### VN (WC type): thickness of a film with (11-20) faces required for a given density of states near the Fermi level

The aim was to find the thickness of a film with (11-20) faces at which the density of states near the Fermi level of VN (WC type) reached 0.80 states/eV per atom, within 0.02 states/eV per atom. This was determined by calculations with RPBE in GPAW 26.7.0. Before these calculations, all structures had been relaxed using PBE. At no setting other than 4.1, 5.5, 6.9 and 8.2 Å was a run possible.

The search began at 6.9 Å, where the calculation gave 0.68 states/eV per atom. The result was too low, and by itself it could not show the direction to take. A run at 5.5 Å followed and gave 0.80 states/eV per atom. The result lay within the tolerance around the target of 0.80 states/eV per atom, so no further run was made.